## Screening crystals of three elements for a given mean nearest-neighbour distance

This section searches 13 crystals of three elements for a crystal with a mean nearest-neighbour distance of 2.180 Å, allowing a deviation of 0.030 Å. Calculations with r2SCAN in VASP are carried out for one candidate after another. Each candidate's mean atomic mass is known beforehand and appears in the following table.

| candidate | structure | mean atomic mass (u) |
|---|---|---|
| HfTiB4 | P6/mmm | 44.9 |
| Sr2CuS3 | Immm | 55.8 |
| Y4Sb2S3 | P-43m | 77.3 |
| Ta3Si2Ge4 | C222 | 98.8 |
| ScNbSi | Fmmm | 55.3 |
| TiV3O8 | Cm | 27.4 |
| K2GeF6 | P-3m1 | 29.4 |
| Al2InBi3 | P3m1 | 132.6 |
| KNbS3 | cubic perovskite | 45.6 |
| In3P2N | P3m1 | 70.1 |
| NbWC | P3m1 | 96.3 |
| SrZrO3 | Cmcm | 45.4 |
| GaAg3O3 | R32 | 63.0 |

For crystals of three elements, earlier results show a general trend: where the mean atomic mass is higher, the mean nearest-neighbour distance is mostly larger. This trend guides the choice. Starting with K2GeF6, the search obtains a mean nearest-neighbour distance of 2.037 Å. Since the result is below the target, a crystal with a higher mean atomic mass is chosen next. This is SrZrO3, whose mean atomic mass is 45.4 u, and its result is 2.197 Å. This crystal meets the target of 2.180 Å within the tolerance, and the search ends after two runs.